## Locating a crystal with a given minimum direct gap among sheets that contain nitrogen

The task is to find, among 12 sheets that contain nitrogen, one with a minimum direct gap of 1.98 eV within 0.07 eV. Candidates are calculated one after another using PBE+D3(BJ) in VASP.

Earlier calculations have already provided the mean nearest-neighbour distance for all the candidates, which are listed here.

| candidate | form | mean nearest-neighbour distance (Å) |
|---|---|---|
| BNO2 | single layer | 1.441 |
| ZrTiI2N2 | single layer | 2.339 |
| ZrHfN2Cl2 | single layer | 2.327 |
| HfTi3N4Cl4 | 2 layers | 2.158 |
| NbAlBr2N2 | single layer | 2.190 |
| Hf2BrN2Cl | 2 layers | 2.344 |
| ScNbBr2N2 | single layer | 2.260 |
| Ta2PdBr3N3 | single layer | 2.141 |
| ZrHf3N4Cl4 | single layer | 2.319 |
| ZrTi3N4Cl4 | single layer | 2.165 |
| Ti2BrN2F | single layer | 2.104 |
| SiPbN2 | single layer | 1.892 |

In earlier results for sheets that contain nitrogen, crystals with a larger mean nearest-neighbour distance have usually had a larger minimum direct gap. The search makes use of this trend.

1. The search begins with ZrTi3N4Cl4, for which the result is 0.84 eV.
2. To bring the value up, we pick a crystal with a larger mean nearest-neighbour distance: Hf2BrN2Cl, at 2.344 Å. This gives 2.20 eV.
3. From a straight line through the two most recent results, we need a mean nearest-neighbour distance of about 2.315 Å. ZrHf3N4Cl4, with 2.319 Å, is the closest of the remaining candidates and gives 2.42 eV.
4. The rule of thumb fails here: ZrHf3N4Cl4 lies further from the target than before. The mean nearest-neighbour distance is not all that counts, and the search continues. To bring the value down, we pick a crystal with a smaller mean nearest-neighbour distance: NbAlBr2N2, at 2.190 Å. This gives 1.98 eV.

The target of 1.98 eV is met within the tolerance, so this is the crystal we wanted.